Calculations with PET-MAD-S 1.6 in UPET seek the pressure at which the density of Cu3SbS4 (I-42m) equals 4.930 g/cm³, within 0.030 g/cm³. Calculations are available only at 0, 4, 8 and 12 GPa.

A first calculation at 0 GPa yields 4.723 g/cm³. The last result was too low. In general, pressure raises the density. This led to 4 GPa as the next setting, with a result of 4.945 g/cm³. The value is within the tolerance of the target, so the search stopped.